In this example we wanted to know at which isotropic strain the shortest interatomic distance of Au (fcc) reached 2.962 Å, within 0.006 Å. We answered this with PBEsol calculations in the unnamed code. We could only run calculations at 0, +2.52, +3.72 and +3.89 %, so we limited the search to these settings.

Our first run was at 0 %. It gave 2.887 Å. We were too low at this stage. Since stretching the lattice lengthens the bonds, we moved to +3.72 %, on the side that should correct this. That run gave 2.994 Å. A linear estimate from the last two runs put the target near +2.61 %. We used +2.52 %, the closest setting we could take, and obtained 2.960 Å. This result was within the tolerance. At +2.52 %, the value was 2.960 Å, close enough to 2.962 Å, after three runs.